Among 12 point defects in crystals that contain gallium, I searched for one with a maximum gap near the Fermi level of 2.16 eV, to within 0.10 eV, calculating candidates one by one with PBEsol in VASP 6.6.1.

Earlier calculations give the following change in volume per atom for the candidates:

<table>
<tr><th>candidate</th><th>crystal structure</th><th>defect</th><th>change in volume (%)</th></tr>
<tr><td>Ga2O3</td><td>C2/m</td><td>16.7% N</td><td>2.188</td></tr>
<tr><td>GaAlP2</td><td>P-4m2</td><td>Mg-doped, cell of 32 atoms</td><td>1.080</td></tr>
<tr><td>GaHO2</td><td>Pmn2_1</td><td>Sn-doped, cell of 32 atoms</td><td>5.457</td></tr>
<tr><td>ScGaIn2O6</td><td>R3</td><td>Sn-doped, cell of 40 atoms</td><td>2.402</td></tr>
<tr><td>Al2GaB2N5</td><td>Cm</td><td>12.5% Mg</td><td>0.848</td></tr>
<tr><td>Al3GaSb4</td><td>R3m</td><td>8.33% Zn</td><td>-0.491</td></tr>
<tr><td>GaInAsP</td><td>Pmm2</td><td>C-doped, cell of 32 atoms</td><td>-3.049</td></tr>
<tr><td>ScAl2GaO6</td><td>Imm2</td><td>F-doped, cell of 40 atoms</td><td>0.974</td></tr>
<tr><td>AlGa2In3P6</td><td>P3m1</td><td>5.56% Ge</td><td>0.488</td></tr>
<tr><td>Al5Ga3P8</td><td>P3m1</td><td>S-doped, cell of 32 atoms</td><td>0.061</td></tr>
<tr><td>GaN</td><td>wurtzite</td><td>O-doped, cell of 36 atoms</td><td>1.236</td></tr>
<tr><td>AlGa3Sb2As2</td><td>P-4m2</td><td>Be-doped, cell of 32 atoms</td><td>-2.085</td></tr>
</table>

Among point defects in crystals that contain gallium, a larger change in volume per atom has mostly gone with a larger maximum gap near the Fermi level in earlier results, so I let that guide which candidate to try.

1. The first candidate is O-doped GaN, and its maximum gap near the Fermi level comes out as 1.63 eV.
2. To bring the value up I go to a larger change in volume per atom: Sn-doped ScGaIn2O6 at 2.402 % gives 2.17 eV.

That matches the target of 2.16 eV, so the search ends here after two runs.